# Solving for pressure at a prescribed mean nearest-neighbour distance of Cu3Au4PdSn4 (C2/m)

Target: a mean nearest-neighbour distance of 2.6987 Å within 0.0020 Å for Cu3Au4PdSn4 (C2/m). Variable: pressure. Calculations: PET-OMat-S, UPET 0.3.1. Given: calculations can be carried out at 0, 1.5, 3 and 6 GPa and at no intermediate or further setting.

The first run is at 0 GPa and gives 2.7188 Å.

The value so far is too high. Since pressure usually brings the atoms closer together, the next setting is 1.5 GPa, on the side this indicates. It gives 2.7084 Å.

By a straight line through the last two points, the target lies at about 2.9 GPa. Next run at 3 GPa, the nearest possible setting, gives 2.6987 Å.

The result lies within the tolerance around the target 2.6987 Å. The search stops after three runs.

The runs, in order of execution:

| pressure (GPa) | mean nearest-neighbour distance (Å) |
|---|---|
| 0 | 2.7188 |
| 1.5 | 2.7084 |
| 3 | 2.6987 |